## Band gap of Ba2HfTiO6 (Fm-3m) as a function of biaxial strain in the (111) plane

Goal: find the biaxial strain in the (111) plane at which the band gap of Ba2HfTiO6 (Fm-3m) reaches 4.57 eV, within 0.01 eV. Calculations with GLLB-SC in GPAW. All structures were relaxed with PBEsol before these calculations. Runs are possible only at 0, +0.5, +1 and +1.5 %.

At 0 % the result is 4.78 eV. Too high on the first run, which already used an extreme setting. The search can only continue on the opposite side. +0.5 % gives 4.71 eV.

Straight-line estimate: +1.50 %. Next run at +1.5 %, the nearest available, returns 4.57 eV. Close enough to the target of 4.57 eV. Search finished.